Among 12 crystals that contain scandium, we want the one that reaches a Young's modulus of 275.2 GPa, within 10.0 GPa. We compute the Young's modulus with PET-OMAD-S in UPET 0.3.1, one crystal after another. We know the formation energy of every candidate from earlier calculations. The table shows them.

| candidate | formation energy (eV/atom) |
|---|---|
| YScN2 (P2/m) | -1.931 |
| Sc2SnTe4 (I-4m2) | -0.850 |
| Sc3PbSe4 (Pm-3m) | -1.237 |
| Y6ScAlN8 (P2/m) | -1.737 |
| Sc2GeS4 (Cccm) | -1.410 |
| Sc8AlInN10 (R-3m) | -1.768 |
| Sc3RhRu2 (P-3m1) | -0.699 |
| ScBN2 (Pna2_1) | -1.295 |
| Sc3Al2GaN6 (R3) | -1.409 |
| Li2ScAg2 (C2/m) | -0.141 |
| ScTi2B6 (R-3m) | -1.052 |
| YSc4N5 (I4/mmm) | -2.011 |

Here the formation energy helps us. For crystals that contain scandium, earlier results show that a higher formation energy mostly means a lower Young's modulus, so we pick candidates accordingly.

We start with ScBN2, and its Young's modulus comes out at 187.9 GPa.

Too low. We move to a lower formation energy and take Y6ScAlN8, whose formation energy is -1.737 eV/atom. It gives 273.0 GPa.

Here we find it: this is the crystal we are after.